For AlGaIn2AsP3 (Pmm2) we seek the pressure that brings its minimum direct gap to 0.914 eV, allowing a tolerance of 0.010 eV. The calculations are run with PBE in the unnamed plane-wave code. Only the settings 0, 1, 2 and 3 GPa can be computed. Intermediate values are not available.

The opening run is made at 0 GPa, and it returns 0.829 eV. With the first run made at a limit of the range and its value too low, settings on only one side are left for consideration. 2 GPa is selected next. The result is 1.002 eV. A straight line through the last two runs reaches the target at about 1.0 GPa. The nearest available setting is 1 GPa, which gives 0.919 eV. This meets the target of 0.914 eV within the tolerance, and the search ends after three runs.

The table that follows lists each run in turn, in the order in which it was made.

```
pressure (GPa)  minimum direct gap (eV)
0                                 0.829
2                                 1.002
1                                 0.919
```